The aim is to find, among 11 single layers, one with an ionisation energy of 6.705 eV, within 0.100 eV. Candidates are calculated one by one with HSE06@PBE in GPAW 26.7.0. The crystal structures were relaxed beforehand with PBE. The table lists the band gap of each candidate, taken from earlier calculations.

| candidate | band gap (eV) |
|---|---|
| ZnGeCl6 | 3.9 |
| Hg2MoO4 | 3.5 |
| SrBi2O4 | 4.1 |
| BAs | 1.2 |
| CdBr2 | 4.3 |
| Sb4Se5S | 1.4 |
| PbSb2Te4 | 1.2 |
| CdI2 | 3.4 |
| CdCl2 | 5.2 |
| GeSnO2 | 3.6 |
| AlBN2 | 4.6 |

Earlier results for single layers suggest that a larger band gap usually comes with a higher ionisation energy. The search uses this. First: SrBi2O4. Result: 5.848 eV. Below the target. CdCl2 has a larger band gap, 5.2 eV, and gives 9.005 eV. A linear estimate from the last two results gives a band gap of about 4.4 eV. The closest remaining candidate is CdBr2, with 4.3 eV. It gives 8.100 eV. The search stops here. Judging by the results and the rule that guided the search, a crystal with 6.705 eV should have a band gap from 4.1 eV to 4.3 eV. No candidate still untried has a band gap in that window. The closest was SrBi2O4, with 5.848 eV.